### Exercise: finding a target shear modulus among crystals that contain tin

Which of 10 crystals that contain tin has a shear modulus of 75.9 GPa, to within 2.0 GPa? The shear modulus is calculated for one candidate at a time, with PET-OMat-S+D3(BJ) in UPET.

The following table gives the volume per atom for each candidate, as found in earlier calculations.

| candidate | volume per atom (Å³) |
|---|---|
| Si2Ge3Sn (Imm2) | 23.5 |
| ZrSn3Se5S3 (Pm) | 24.4 |
| TiSnSe2S2 (P3m1) | 22.2 |
| SnI4 (P-43m) | 45.0 |
| Cs6ZnSnTe6 (Cm) | 47.9 |
| HfSn3Se4S4 (Pm) | 24.1 |
| Mg2SiSnN4 (Aem2) | 12.2 |
| PtSnSe2S2 (Pm) | 21.1 |
| ZnSnN2 (F-43m) | 13.7 |
| GeSnSe3S (P3m1) | 23.3 |

Earlier results for crystals that contain tin show that those with a larger volume per atom mostly have a lower shear modulus, and we use this to guide the choice. The first candidate is ZnSnN2, whose shear modulus comes out at 61.7 GPa. This is too low, so the next candidate should have a smaller volume per atom: Mg2SiSnN4, with 12.2 Å³. It gives 75.7 GPa. That matches the target of 75.9 GPa within the tolerance, and the search is complete after two runs.